The target is a density of 6.0 g/cm³, with a tolerance of 0.2 g/cm³, and the candidates are 15 crystals that contain aluminium. Their density is calculated one by one with r2SCAN+SOC in the unnamed plane-wave code.

Each candidate's mean atomic mass is known from the outset and is listed below.

| candidate | structure | mean atomic mass (u) |
|---|---|---|
| AlNi | CsCl type | 42.84 |
| Y3Mg2Al | P-3m1 | 57.05 |
| AlIn2Sb3 | P-3m1 | 103.65 |
| Al3Ga5N8 | P3m1 | 33.85 |
| TiNbAl2 | P4/mmm | 48.68 |
| Al5Ag | Pmmm | 40.46 |
| Sc2AlSi2 | Immm | 34.61 |
| NbAl | P4/mmm | 59.94 |
| Ti2AlPt | P3m1 | 79.45 |
| HfZn3AlGa2 | C2/m | 77.29 |
| Ti3NbAl2N2 | P3m1 | 39.81 |
| AlCu5 | P-62m | 57.45 |
| AlWS4 | C2/m | 56.51 |
| NbAlC | P4/nmm | 43.97 |
| AlCu5Hg2 | I4/mmm | 93.24 |

For crystals that contain aluminium, it is known from earlier results that the mean atomic mass and the density mostly rise together: those with a higher mean atomic mass tend to have a higher density. This served as a guide in choosing.

For AlWS4, the first candidate, the density is 4.9 g/cm³.

As this is below the target, the next candidate is NbAl, whose mean atomic mass of 59.94 u is higher. Its calculation yields 6.0 g/cm³.

Since this lies within the tolerance, the crystal in question is the one sought, and the search stops after two runs.